**Selecting from crystals of four elements by effective electron mass**

Among 11 crystals of four elements, one with an effective electron mass within 0.04 mₑ of 0.26 mₑ is sought. Calculations with TASK in GPAW are run for one candidate at a time. The geometries come from an earlier relaxation with r2SCAN. From earlier calculations, the candidates have the following values of the minimum direct gap.

| candidate | minimum direct gap (eV) |
|---|---|
| Ga2CdGeAs4 (I-42m) | 0.9 |
| Ca2H3NO6 (P-62m) | 4.4 |
| GaAuSiSe4 (I-4) | 2.2 |
| Cd4TeSe2S (Cm) | 1.8 |
| TiGeSn2O8 (Cmm2) | 3.0 |
| Cd2SiGeN4 (I-4) | 2.6 |
| Rb2Mg2SbP (P4mm) | 2.8 |
| GaCuSiSe4 (I-4) | 2.4 |
| SrCaSn2O6 (Imm2) | 3.6 |
| KMg2InS4 (I-42m) | 4.5 |
| GaAgSiSe4 (I-4) | 3.1 |

Within crystals of four elements, earlier results point to a larger effective electron mass for those with a larger minimum direct gap, in most cases. This serves as a guide in the search. First in line is KMg2InS4, with an effective electron mass of 0.42 mₑ. Too high. The search turns to Ca2H3NO6, whose minimum direct gap of 4.4 eV is smaller, and finds 2.57 mₑ. Contrary to the rule of thumb, Ca2H3NO6 took the value further from the target. Clearly minimum direct gap does not decide everything, and the search continues. With the result too high, Ga2CdGeAs4 follows, having a smaller minimum direct gap of 0.9 eV. It gives 0.06 mₑ. With the result too low, GaAuSiSe4 follows, having a larger minimum direct gap of 2.2 eV. It gives 0.21 mₑ. Drawing a straight line through the last two points, the target lies near a minimum direct gap of 2.6 eV. The closest candidate left is Cd2SiGeN4, at 2.6 eV, with a result of 0.24 mₑ. With this result, the search has found its crystal.